For HgTe (zinc blende), the uniaxial strain along z giving a volume per atom of 36.17 Å³, with a tolerance of 0.05 Å³, was searched for. The calculations were carried out at the r2SCAN level using the unnamed code. No runs can be carried out except at 0, +0.5, +1, +1.5, +2, +2.5 and +3 %.

The first run, at +1 %, gave 35.85 Å³. A value that is too low has been obtained up to this point. Since stretching a crystal usually gives it more volume, the setting +2 % is selected next, and the result is 36.20 Å³. This lies within the tolerance, and the search is ended. The setting at which exactly 36.17 Å³ would be obtained is estimated by interpolation at about +1.914 %.